Matching a target longitudinal speed of sound within a set of crystals of space group P3m1 that contain tin

The question here is which of 13 crystals of space group P3m1 that contain tin has a longitudinal speed of sound of 5.2 km/s, within 0.1 km/s, where the longitudinal speed of sound is calculated with PET-OMAD-S in UPET 0.3.1 one candidate at a time.

The mean atomic mass is already known for every candidate and is listed below.

| candidate | mean atomic mass (u) |
|---|---|
| BaGaSnH | 81.69 |
| SrGaSnH | 69.27 |
| Si3Ge3SnC | 54.11 |
| CsKSn2P2 | 78.56 |
| Ge2SnTe2Se | 99.69 |
| Si2Sn | 58.29 |
| Cu3Au3Sn5Bi | 132.01 |
| Si5Ge4Sn3C4 | 52.19 |
| CaGaSnH | 57.38 |
| Ge2SnSe2S | 75.66 |
| GeSn2Te2Se | 107.37 |
| TiGeSnC | 62.80 |
| MgSnN2 | 42.76 |

Since earlier results for crystals of space group P3m1 that contain tin show that those with a higher mean atomic mass mostly have a lower longitudinal speed of sound, we let the mean atomic mass guide which candidate comes next.

The search begins with MgSnN2, at 6.3 km/s.

Because the result is too high, we choose SrGaSnH next, whose mean atomic mass of 69.27 u is higher. Its value is 3.8 km/s.

Drawing a straight line through the two latest results suggests a mean atomic mass of roughly 54.42 u. The closest remaining crystal is Si3Ge3SnC, at 54.11 u, which yields 5.8 km/s.

From a straight line through the previous two points, the target should correspond to a mean atomic mass near 58.66 u. Si2Sn, with 58.29 u, is the closest candidate left and comes out at 5.2 km/s.

With this result the search is complete, as this crystal is the one we set out to find.